Which of 10 crystals of space group Pnma has a Debye temperature of 393.6 K, within 10.0 K? I calculate the Debye temperature with PET-OMAD-S in UPET 0.3.1, one candidate at a time.

The mean atomic mass is known for all candidates. The table below shows it.

\begin{tabular}{lr}
\hline
candidate & mean atomic mass (u) \\
\hline
GaIr & 131 \\
TiB & 29 \\
MoP & 63 \\
PbBr2 & 122 \\
LaSi & 83 \\
HfFeSi & 87 \\
SrH2 & 30 \\
MgAgN & 49 \\
ScPdSi & 60 \\
BaZrSe3 & 93 \\
\hline
\end{tabular}

Earlier results for crystals of space group Pnma show that those with a higher mean atomic mass mostly have a lower Debye temperature. I use this to choose the next candidate.

Starting with ScPdSi, I find 424.8 K.

Too high. The next candidate should have a higher mean atomic mass, so I pick MoP (63 u), which gives 544.6 K.

The result for MoP moved away from the target, against the rule of thumb, so mean atomic mass is not all that counts. I continue the search. I need a lower value, so I go to a crystal with a higher mean atomic mass. For HfFeSi, with 87 u, I get 401.7 K.

So this crystal is the one I wanted, and I stop here.